At which number of layers does the electron affinity of GeBiTe3 (P-31m) reach 4.33 eV, to within 0.01 eV? Calculations with r2SCAN+D3(BJ) in the unnamed code answer the question. The available runs cover 1, 2, 3 and 4 layers and nothing in between.

The first run, at 1 layer, gives 4.09 eV. The search began at one boundary of the settings, where the value proved too low. Moving to the only side left, it tries 3 layers and finds 4.30 eV.

The direction was right, but the step was too short. A run at 4 layers, further along, yields 4.33 eV. The value meets the target of 4.33 eV within the tolerance. The search is complete after three runs.

For reference, the runs appear below in the sequence in which they were made.

```
layers  electron affinity (eV)
1                         4.09
3                         4.30
4                         4.33
```